**Screening crystals that contain boron for a target maximum zone-centre phonon frequency without LO shift**

Which of 12 crystals that contain boron reaches a maximum zone-centre phonon frequency without LO shift of 483.1 cm⁻¹, within 20.0 cm⁻¹? MACE-MPA-0 calculations in MACE test one candidate at a time. Each candidate's mean atomic mass is known beforehand and listed below.

```
candidate	mean atomic mass (u)
Hf2BC (R-3m)	94.95
VMoB4 (Pmmm)	31.69
HfCoB (P-62m)	82.74
AlIn2BSb4 (P-4m2)	94.31
ScB3O6 (C2)	17.34
Al2MoB2 (Imm2)	34.31
B2TeC (I-42d)	40.31
GaB5P6 (Cm)	25.80
B5Sb2AsP2 (R3m)	43.44
CoNiB2 (P2_1/m)	34.81
B7Sb3P4 (R3m)	40.35
Hf5B4C (R-3m)	94.77
```

For crystals that contain boron, earlier results suggest that the maximum zone-centre phonon frequency without LO shift is mostly lower where the mean atomic mass is higher, so the choice follows the mean atomic mass.

B5Sb2AsP2 comes first. Its maximum zone-centre phonon frequency without LO shift is 559.2 cm⁻¹.

To come down, the next choice is HfCoB, whose mean atomic mass of 82.74 u is higher. It gives 477.9 cm⁻¹.

This crystal is the one the search was looking for.